## Thickness of a film with (11-20) faces required for a target surface energy in NaAlSeS (R3m)

This section determines the thickness of a film with (11-20) faces for which NaAlSeS (R3m) has a surface energy of 0.678 J/m², with a tolerance of 0.004 J/m². The calculations were done with GPAW 26.7.0 at the LDA level. Permitted settings for the runs: 5.4, 9, 12.6 and 16.2 Å.

At 16.2 Å, the calculated value is 0.597 J/m². Run 1 was made at an extreme setting. Its result falls short of the target, which leaves the settings on one side as the only candidates. 12.6 Å follows and yields 0.605 J/m². The result moved toward the target without reaching it, so the setting is taken further to 5.4 Å, giving 0.678 J/m². This is within the tolerance, and the search ends.